Let's find, for AlSb (R-3m), the pressure at which the density is 5.58 g/cm³, allowing 0.02 g/cm³ either way. The calculations are done with PET-OMAD-S in UPET. Here the choice is fixed in advance: a run is possible at 0, 2, 4 and 6 GPa and at no other setting.

Starting with 6 GPa, the result is 6.03 g/cm³. Here is the reasoning. The value is too high, and pressure raises the density. Following that, we pick 4 GPa and get 5.89 g/cm³. A linear estimate from the last two runs points to about −0.4 GPa. Taking the nearest available setting, 0 GPa, we get 5.57 g/cm³. That is within the tolerance, so we stop.

All the runs just described are collected below, in the order they were carried out.

```
pressure (GPa)  density (g/cm³)
6                          6.03
4                          5.89
0                          5.57
```